So, for ScInSi2O7 (C2): which pressure brings its density to 4.25 g/cm³, to within 0.02 g/cm³? We'll work it out with PBEsol, using Quantum ESPRESSO 7.5. We can only run it at 0, 3, 6 and 12 GPa, so those are the settings to pick from.

First try: 0 GPa, which gives 4.22 g/cm³. We know that pressure raises the density. With the current value too low, the sensible next step is 3 GPa, and that gives 4.30 g/cm³. Neither 0 GPa nor 3 GPa gets within the tolerance of the target, even though 4.25 g/cm³ falls between their results and there is no setting in between. Of the two, 0 GPa comes closest, at 4.22 g/cm³. Drawing a line between them, we'd expect to reach the target near 1.1 GPa.